Matching a set electron affinity within a group of films that contain oxygen

The search looks among 11 films that contain oxygen for one with an electron affinity of 2.199 eV, within 0.200 eV. Each candidate is calculated in turn with PBE+D3(BJ) in SIESTA.

Earlier calculations give the band gap of each candidate. The table below lists them.

```
candidate,crystal structure,film,band gap (eV)
RbAlO2(010),Pna2_1,4.0 Å,2.3
GaInO3(10-11),R-3,8.6 Å,1.0
Ba2SO(11-20),R-3m,8.3 Å,2.6
MgZnO2(10-10),R-3m,3.5 Å,1.5
Li2O(110),antifluorite,11.5 Å,3.8
Ag2O(111),Pn-3m,5.6 Å,0.7
KCaCO3F(11-20),P-6m2,7.6 Å,4.2
ZnCdO2(11-20),R3m,8.4 Å,0.9
MgSiO3(0001),R-3,9.2 Å,4.9
Li2SO4(100),P2_1/c,8.1 Å,6.0
BaBiBrO2(100),I4mm,4.1 Å,2.5
```

For films that contain oxygen, earlier results link a larger band gap with a smaller electron affinity in most cases. The choice of the next candidate followed this rule.

1. The search starts with RbAlO2(010). The result is 1.766 eV.
2. This lies below the target. A smaller band gap is needed. GaInO3(10-11) has 1.0 eV and gives 5.209 eV.
3. The result is above the target. So the next candidate has a larger band gap: MgZnO2(10-10), at 1.5 eV. It gives 3.586 eV.

Of the values computed in three runs, the one for RbAlO2(010) (1.766 eV) came closest. By those results and the search rule, the wanted crystal should have a band gap between 1.5 eV and 2.3 eV. No untried candidate falls there, so the search ends without a result.